## Crystals that contain magnesium screened by formation energy

This search looks among 9 crystals that contain magnesium for a formation energy of -2.5726 eV/atom within 0.1000 eV/atom. Candidates are taken one by one, and each is calculated with r2SCAN+D3(BJ)-ATM in the unnamed plane-wave code. Earlier calculations provide the mean nearest-neighbour distance of all candidates, listed here.

```
candidate   structure  mean nearest-neighbour distance (Å)
Mg2SiGeP4         I-4                                2.327
MgZnAl4O8       F-43m                                1.914
MgZrTiO5       Cmc2_1                                1.943
NaMgBO3          C2/c                                1.675
Mg2SnO4        spinel                                1.996
MgZn4O5          Imm2                                1.962
MgGeAs2         I-42d                                2.473
Mg2Zn3CdO6         Cm                                1.973
MgZn2Si3N6       P31m                                1.772
```

Earlier results for crystals that contain magnesium show that those with a larger mean nearest-neighbour distance mostly have a higher formation energy, and we use this to guide the choice.

1. First, MgZn4O5 is calculated, with a result of -1.8819 eV/atom.
2. The result lies above the target, so we pick MgZn2Si3N6, whose mean nearest-neighbour distance of 1.772 Å is smaller. Its result is -0.7960 eV/atom.
3. This goes against the rule: MgZn2Si3N6 is further from the target, not closer. The mean nearest-neighbour distance evidently does not decide everything, and the search goes on. Since the result is above the target, the next candidate should have a smaller mean nearest-neighbour distance. We choose NaMgBO3 (1.675 Å), which gives -2.6504 eV/atom.

This matches the target of -2.5726 eV/atom within the tolerance, so this crystal is the one we were looking for, found after three runs.